**Searching crystals of space group P3m1 for a target volume per atom**

There are 10 crystals of space group P3m1 to choose from. We want a volume per atom of 28.480 Å³, with a tolerance of 0.600 Å³. GPAW 26.7.0 computes one candidate at a time with revPBE+D3(BJ).

Below, each candidate appears with its known mean atomic mass.

```
candidate,mean atomic mass (u)
GaAlSb2,85.1
InB3N4,25.4
Al4SeS3,35.4
Ga2SbN,68.8
Ga4SeS3,56.8
In4SeS3,79.3
Al2GaSb3,81.5
AlGaBi2,128.7
AlGaBiSb,106.9
Ga2PN,46.1
```

We limit the rule to crystals of space group P3m1. For these, earlier results show that a higher mean atomic mass mostly means a larger volume per atom. The next candidate is chosen accordingly.

The first calculation is for In4SeS3. It yields 26.392 Å³.

The value is too low. We choose GaAlSb2, whose mean atomic mass is higher, at 85.1 u. It returns 28.448 Å³.

The result meets 28.480 Å³. So this crystal is the answer.